**A crystal with a target volume per atom from a set of crystals that contain zinc**

We screen 10 crystals that contain zinc for a volume per atom of 21.5 Å³, within 0.5 Å³, calculating one candidate after another with MACE-MPA-0+D3(BJ) in MACE 0.3.16.

The table lists the known mean atomic mass of every candidate.

```
candidate	mean atomic mass (u)
ZnS (zinc blende)	48.7
MgZnO2 (Cm)	30.4
MgZnHg2S4 (P3m1)	77.4
Zn4Si3GeAs8 (P-4)	63.6
Zn2CdHgSeS3 (Pm)	77.4
HfZnO3 (R3c)	58.4
MgZnS2 (P3m1)	38.5
Mg2ZnCdO4 (Pm)	36.3
SrLaTaZnO6 (F-43m)	56.9
ZnH2O2 (P-3m1)	19.9
```

The choice is guided by earlier results for crystals that contain zinc: where the mean atomic mass is higher, the volume per atom is mostly larger as well. The search begins with MgZnS2, at 20.9 Å³. Since the value falls short of the target, SrLaTaZnO6 follows, with a higher mean atomic mass (56.9 u) and a result of 12.9 Å³. The rule of thumb fails for SrLaTaZnO6, whose result moved away from the target. So the mean atomic mass alone does not determine the outcome. The search continues. To raise the result, MgZnHg2S4 is chosen for its higher mean atomic mass of 77.4 u. It gives 23.4 Å³. Too high, so we move to a lower mean atomic mass: Zn4Si3GeAs8, with 63.6 u, gives 21.8 Å³. This crystal satisfies the target within tolerance and is the one sought.